### The biaxial strain in the (0001) plane at which Sc3Al2N5 (R-3m) attains a specified minimum direct gap

The aim is to find the biaxial strain in the (0001) plane at which Sc3Al2N5 (R-3m) attains a minimum direct gap of 1.70 eV (tolerance 0.01 eV). Calculations with PBE in VASP 6.6.1 are used to answer this. The runs were restricted to 0, +0.8, +1.6 and +2.4 %, and no other settings can be evaluated.

The first run, at 0 %, gives 1.52 eV. An extreme setting was used for the first run, and the resulting value fell short of the target. The remaining settings all lie on one side of it. Of these, +0.8 % came next and gave 1.59 eV. From the last two runs, a linear estimate puts the target at approximately +2.06 %. The nearest setting that can be used is +2.4 %, which gives 1.70 eV. The target is thereby reached within the tolerance, which ends the search after a total of three runs.